## Selection from crystals that contain platinum by mean nearest-neighbour distance

Which of 14 crystals that contain platinum has a mean nearest-neighbour distance of 2.69 Å, within 0.01 Å? We calculate the mean nearest-neighbour distance one candidate at a time with MACE-MPA-0 in MACE.

The mean atomic mass of each candidate is already known and listed below.

| candidate | mean atomic mass (u) |
|---|---|
| Hf2CuPt (P4/mmm) | 154 |
| Nb3Pt4 (I4/mmm) | 151 |
| Al4Pt3Rh (R3) | 100 |
| NbPt (NiAs type) | 144 |
| Ga2Cd3Pt3 (Pmm2) | 133 |
| Co2Ni2Pt3Ru (P4mm) | 115 |
| ZrPtSn2Se8 (C2/m) | 96 |
| Fe2CoNi2Pd2Pt (Pmmm) | 87 |
| CoPtMo2 (P3m1) | 111 |
| PtRh (P4/nmm) | 149 |
| PtMo3 (Pm-3n) | 121 |
| Co3Pt2 (P-3m1) | 113 |
| Zr2Pt2SiGe3 (Pmm2) | 102 |
| PdPt (P4/mmm) | 151 |

The choice of the next candidate follows a trend seen in earlier results for crystals that contain platinum: a higher mean atomic mass mostly accompanies a larger mean nearest-neighbour distance.

First, PdPt is calculated, yielding 2.78 Å. To lower the result, the search moves to a lower mean atomic mass with PtMo3 (121 u), which gives 2.58 Å. Drawing a straight line through the last two results suggests a mean atomic mass near 138 u. The nearest remaining candidate is Ga2Cd3Pt3 (133 u), giving 2.62 Å. The result falls short of the target. We turn to PtRh, whose mean atomic mass is higher at 149 u, and obtain 2.72 Å. The last two results, joined by a straight line, point to a mean atomic mass of roughly 144 u. NbPt, with 144 u, is nearest among those left and returns 2.69 Å. With the target of 2.69 Å met, this crystal is the one sought, found after five runs.